### Screening crystals that contain antimony for a target band gap

Objective: one of 10 crystals that contain antimony with a band gap of 0.613 eV, to within 0.050 eV. Method: HSE06 in VASP, one candidate per run. Input structures were relaxed with PBE in a separate step.

Known values of mean atomic mass for all candidates are as follows.

| candidate | mean atomic mass (u) |
|---|---|
| Al3Ga3Sb4As2 (Pm) | 77.25 |
| In3SbP2 (P3m1) | 88.03 |
| Al3SbAsP (P3m1) | 51.43 |
| Al3SbP2 (P3m1) | 44.11 |
| Al6Sb3As2P (Pm) | 59.00 |
| NbSbTe8 (P422) | 123.55 |
| Al3InSb2P2 (Pmm2) | 62.65 |
| BiSbTe3 (C2) | 142.71 |
| B2SbAs (P3m1) | 54.58 |
| Cr2BiSbO6 (R3) | 53.07 |

Earlier results for crystals that contain antimony show that a higher mean atomic mass mostly accompanies a smaller band gap. This trend guides the choice of candidates.

The first calculation, for Al3SbAsP, yields 1.237 eV. Since the result is too high, the next candidate has a higher mean atomic mass. In3SbP2, with 88.03 u, gives 0.000 eV. A straight line through the last two results places the target at a mean atomic mass of about 69.89 u. The closest remaining candidate is Al3InSb2P2 (62.65 u), which gives 1.064 eV. The last two points, taken as linear, give a mean atomic mass of about 73.41 u for the target. The nearest remaining candidate, Al3Ga3Sb4As2 with 77.25 u, gives 0.419 eV. Over four runs, the search yields no match. A mean atomic mass between 62.65 u and 77.25 u is indicated for the sought crystal by the data obtained and by the search rule. Among the untried candidates, none lies within these bounds. Al3Ga3Sb4As2 gives the closest result, 0.419 eV.